For 10 crystals of space group C2, the band gap is calculated successively with HSE06@PBE in GPAW until one is found with a value of 3.65 eV, within 0.20 eV. The atomic positions and cell shapes were taken from earlier relaxations carried out with PBEsol. The mean atomic mass of each candidate is already known and is listed in the following table.

```
candidate	mean atomic mass (u)
Al2In2S5O	46
Ga3In5Te8	113
SiGe2SnO8	35
Ga3In2P5	59
HfMoO5	51
Ga3In5S8	65
Si2SnO6	30
Al2GaIn2As5	73
Ge3SnO8	39
Ga3In5Se8	88
```

Among crystals of space group C2, previous calculations indicate that a higher mean atomic mass generally accompanies a smaller band gap. The search is directed accordingly.

The first candidate is SiGe2SnO8, and its band gap comes out at 4.77 eV.

Because this value is above the target, the next calculation concerns HfMoO5, whose mean atomic mass is higher, at 51 u. It returns 3.67 eV.

Accordingly, this is the crystal sought, and no further candidates need to be examined.